# A crystal with a prescribed work function from among sheets that contain tantalum

Which of 11 sheets that contain tantalum reaches a work function of 6.1 eV, within 0.1 eV? To answer this, I computed the work function of one candidate at a time with rev-vdW-DF2 in VASP 6.6.1. Earlier calculations provide the mean nearest-neighbour distance for each of the candidates. These values are collected in the table below.

| candidate | form | mean nearest-neighbour distance (Å) |
|---|---|---|
| TaMoO4 | 2 layers | 2.05 |
| TaSe2 | single layer | 2.60 |
| TaMoSe4 | 2 layers | 2.56 |
| TaSnSe4 | single layer | 2.63 |
| Ta2Te | single layer | 2.88 |
| TaPtTe5 | 2 layers | 2.74 |
| HfTaTe4 | single layer | 2.83 |
| TaMoSe2S2 | 2 layers | 2.47 |
| TaCrSe4 | 2 layers | 2.52 |
| Ta2PdSe6 | 2 layers | 2.54 |
| TaTe2 | single layer | 2.75 |

The choice of candidates was guided by earlier results for sheets that contain tantalum, in which a larger mean nearest-neighbour distance was mostly accompanied by a smaller work function.

My first calculation was for TaSe2, giving 4.9 eV. The value falls short of the target. I therefore chose a candidate with a smaller mean nearest-neighbour distance, namely TaMoSe2S2 (2.47 Å), and obtained 5.7 eV. This is too low, so I turned to a crystal with a smaller mean nearest-neighbour distance: TaMoO4, whose mean nearest-neighbour distance is 2.05 Å. It gave 7.5 eV. After three runs, the search ends without a match. The results so far, together with the rule that guided the search, place the wanted crystal at a mean nearest-neighbour distance between 2.05 Å and 2.47 Å, yet none of the untried candidates falls in that interval. The closest value I obtained was 5.7 eV, for TaMoSe2S2.